The goal is the biaxial strain in the (001) plane at which Th3Tl5 (Cmcm) has a volume per atom of 27.346 Å³, to within 0.020 Å³. Each run uses PBEsol in the unnamed code. The available settings are -0.5, 0, +0.5 and +1 %. No others can be computed.

Start at 0 %. This gives 27.507 Å³. The value so far is too high. Since stretching a crystal usually gives it more volume, the next setting is -0.5 %. It gives 27.348 Å³. This is within the tolerance. The search ends.